## Finding the biaxial strain in the (100) plane that gives SiGeO4 (Cmmm) a chosen minimum direct gap

For SiGeO4 (Cmmm), the minimum direct gap should reach 2.67 eV, within 0.06 eV. The task is to find the biaxial strain in the (100) plane at which this happens. Each run is a PBE calculation in GPAW. Before these calculations, all structures were relaxed with PBEsol. Runs are possible only at the following settings: -2, -1, 0, +1 and +2 %.

A first run is made at 0 %. It gives 2.85 eV. The first result is too high. It is not yet clear which way to go. To find out, a run at -2 % follows. It gives 3.40 eV. The last two runs define a straight line. This line reaches the target at roughly +0.7 %. The run at the nearest setting, +1 %, gives 2.57 eV. No setting meets the target of 2.67 eV. It falls between the results for 0 % and +1 %, which are neighbours. Both results miss the tolerance. The best choice is +1 %, which gives 2.57 eV. Linear interpolation puts the target at about +0.6 %.